The question is which of 12 crystals of space group P31m has a band gap of 5.5 eV, within 0.1 eV. The band gap is calculated for one candidate at a time with PBE0@PBE in GPAW. The crystal structures had been relaxed with PBE before these calculations.

Already known for all candidates, the mean atomic mass is listed below.

| candidate | mean atomic mass (u) |
|---|---|
| Al3Ga2InP6 | 43.4 |
| Al5GaN6 | 24.1 |
| Cd6Te5Se | 116.0 |
| Li3AlGa2O6 | 23.6 |
| Mg5CdTe5Se | 79.2 |
| Al5GaSb6 | 77.9 |
| Cd6TeSe2S3 | 88.0 |
| Mg3Cd3SeS5 | 54.1 |
| Al2GaB3P3N3 | 24.3 |
| Al2In3BN6 | 41.1 |
| Al5GaP6 | 32.5 |
| AlGa5N6 | 38.3 |

For crystals of space group P31m, earlier results point to a link: a higher mean atomic mass usually comes with a smaller band gap. The search uses this as a guide.

For Cd6Te5Se, the first candidate, the band gap comes out as 1.9 eV. The value lies below the target, so the search turns to a lower mean atomic mass and takes Al5GaN6, at 24.1 u. This gives 5.6 eV. Here the search stops, since this crystal meets the target within the tolerance.